Locating a chosen effective hole mass among crystals that contain gallium

The task is to find, among 11 crystals that contain gallium, one whose effective hole mass is 0.21 mₑ within 0.03 mₑ. Candidates are calculated one by one with LDA, using CP2K. The crystal structures had been relaxed beforehand with PBEsol.

Values of the minimum direct gap, known from earlier calculations, are available for all candidates and are gathered below.

| candidate | structure | minimum direct gap (eV) |
|---|---|---|
| VGaC2 | R3m | 1.369 |
| AlGa5As3P3 | Cm | 0.884 |
| Ga3AlN4 | P3m1 | 2.325 |
| Zn2GaAgO4 | P2/m | 0.884 |
| ScGaO3 | R3c | 3.860 |
| Al5GaN6 | P3m1 | 3.518 |
| Zn2GaPN4 | I-4 | 3.056 |
| YSc2Ga3N6 | C2 | 1.666 |
| Ga3InAsP3 | Cm | 0.765 |
| Al2Ga2AsP3 | Pm | 1.316 |
| Al2Ga4SbAs4P | C2 | 0.493 |

In the search that follows, one guide is the trend seen earlier for crystals that contain gallium: where the minimum direct gap is larger, the effective hole mass is mostly larger as well.

1. The first candidate is AlGa5As3P3, whose effective hole mass comes out at 0.15 mₑ.
2. This is too low, so a crystal with a larger minimum direct gap comes next: Al2Ga2AsP3, with 1.316 eV. It gives 0.21 mₑ.

This crystal is the one sought, and the search ends after two runs.